Crystals of three elements: looking for a chosen effective electron mass

We look for a crystal with an effective electron mass of 0.72 mₑ, give or take 0.07 mₑ, among 12 crystals of three elements. The effective electron mass is computed for one candidate after another, with PBE+U in VASP 6.6.1. Below is the minimum direct gap of each candidate, as found in earlier calculations.

| candidate | structure | minimum direct gap (eV) |
|---|---|---|
| Zn2TeS | R3m | 0.461 |
| FeSbO3 | R3c | 2.356 |
| Zn2SeS | P3m1 | 1.717 |
| ZnGeN2 | R-3m | 1.088 |
| CaCdF4 | Cmmm | 4.487 |
| MgZnO2 | P-6m2 | 2.491 |
| TiGeO4 | F-43m | 4.046 |
| GeCO4 | F-43m | 2.757 |
| TaFeSb | half-Heusler | 1.574 |
| ZnPbS2 | P3m1 | 1.596 |
| BaTiO3 | cubic perovskite | 2.216 |
| GeC2O6 | C222 | 3.655 |

Among crystals of three elements, a larger minimum direct gap has mostly gone with a larger effective electron mass in earlier results. We use that to guide the choice.

First up is GeCO4, with an effective electron mass of 0.53 mₑ.

Below the target. GeC2O6 has a larger minimum direct gap, 3.655 eV, and gives 0.74 mₑ.

That matches the target of 0.72 mₑ, and the search ends after two runs.